Calculations with PBE in VASP 6.6.1 are run on 11 crystals that contain indium in turn. The aim is a volume per atom of 21.50 Å³. The tolerance is 0.90 Å³.

For all candidates, the mean atomic mass is known in advance. It is listed in the following table.

```
candidate,structure,mean atomic mass (u)
GaInTe2,R-3m,110
Sc5Cr2In4,Pbam,72
MgInH3,cubic perovskite,28
In2SiO5,Pnma,42
Cs2LiInBr6,Fm-3m,87
In2O3,C2/m,56
AlGaIn4As3P3,Cm,73
InF3,ReO3 type,43
TiInH2O4,Pm,29
In8Sb6AsP,Imm2,110
GaInCu2Se4,Aem2,78
```

The choice of candidates is guided by earlier results for crystals that contain indium. In these, the volume per atom is mostly larger when the mean atomic mass is higher.

The first candidate is TiInH2O4. Its volume per atom comes out as 9.66 Å³.

Since the value is too low, the next crystal needs a higher mean atomic mass. Sc5Cr2In4 has a mean atomic mass of 72 u. Its calculated value is 21.22 Å³.

The sought crystal has been found. No further candidates are checked.